# Tuning the mean nearest-neighbour distance of Pt (fcc) through the pressure

To find the pressure at which Pt (fcc) attains a mean nearest-neighbour distance of 2.780 Å, within 0.001 Å, we performed a series of r2SCAN calculations with VASP 6.6.1. Since runs are possible only at 0, 2.5, 5 and 10 GPa, the answer is restricted to these values.

An initial calculation at 0 GPa yields 2.788 Å. It is known that pressure usually brings the atoms closer together. As the current result was too high, this pointed to 5 GPa as the next setting, and the run there gave 2.772 Å. The straight line defined by the last two results crosses the target at approximately 2.5 GPa, so the next run was made at 2.5 GPa, the nearest available setting. It yields 2.780 Å. This is close enough to the target of 2.780 Å to fall within the tolerance, which ended the search.

All calculations referred to in the preceding paragraphs are gathered in the table below, listed chronologically.

```
pressure (GPa)  mean nearest-neighbour distance (Å)
0                                             2.788
5                                             2.772
2.5                                           2.780
```